# The volume per atom of Cr2Te3 (R-3) as a function of strain along [0001] under uniaxial stress

Our task is to find the strain along [0001] under uniaxial stress that brings the volume per atom of Cr2Te3 (R-3) to 21.989 Å³, within 0.020 Å³. Each trial is a calculation with LDA, run in VASP. The choice is restricted. Runs are possible at 0, +1.2, +2.4 and +3.6 %, and not at values in between.

We start at 0 %. The result is 21.775 Å³. Here the result is too low. Since stretching a crystal usually gives it more volume, we can tell where to look rather than guess. The next run uses +1.2 %, and it yields 21.877 Å³. From the last two points, a straight line predicts the target at roughly +2.5 %. At +2.4 %, the nearest available setting, we get 21.978 Å³. That value is near enough to the target, so we stop after three runs.